## Target basal-plane thermal expansion coefficient at 300 K among crystals of three elements

We want to find, among 12 crystals of three elements, one with a basal-plane thermal expansion coefficient at 300 K of 35.6 ×10⁻⁶/K, give or take 1.0 ×10⁻⁶/K. Candidates are calculated one after another with PET-OMAD-S in UPET. We already have the bulk moduli of all the candidates from earlier work:

\begin{tabular}{lr}
\hline
candidate & bulk modulus (GPa) \\
\hline
Al2BAs3 (P3m1) & 79 \\
Al3SbP2 (P3m1) & 69 \\
RbLiS (P4/nmm) & 26 \\
MgCdSe2 (R-3m) & 66 \\
ZrTiN2 (P-6m2) & 233 \\
KNaTe (P4/nmm) & 16 \\
BaLiBi (P6\_3/mmc) & 27 \\
PbSnS2 (R-3m) & 54 \\
Cs2PdC2 (P-3m1) & 32 \\
SnPb2S3 (P-3m1) & 53 \\
BaMg2Bi2 (P-3m1) & 32 \\
AlNiCu (P3m1) & 143 \\
\hline
\end{tabular}

For crystals of three elements, previous results suggest that the basal-plane thermal expansion coefficient at 300 K is usually smaller when the bulk modulus is higher. This steers the search. The search begins with Al2BAs3, giving 5.9 ×10⁻⁶/K. The value falls short of the target, which points to a lower bulk modulus. The next candidate is KNaTe, with 16 GPa, giving 35.1 ×10⁻⁶/K. This crystal is the one sought, which ends the search after two runs.